We looked for the share of Sb replaced by Ge that brings the lattice parameter c of In3Sb2P (P3m1) to 11.051 Å, with a tolerance of 0.002 Å, using r2SCAN in the unnamed plane-wave code. The runs were limited to 0, 5.56, 12.5 and 25 %, so no other settings were available to us.

We started at 5.56 % and got 11.021 Å. This is too low, and one run cannot tell us which way to go, so we tried 0 % next. It gives 11.010 Å.

From a straight line through the last two runs we expect the target at about 20.7 %. The nearest setting is 25 %, giving 11.052 Å. That is within the tolerance, so the search stops here.

The table that follows gives each of these runs in the order they were performed.

| share replaced (%) | c (Å) |
|---|---|
| 5.56 | 11.021 |
| 0 | 11.010 |
| 25 | 11.052 |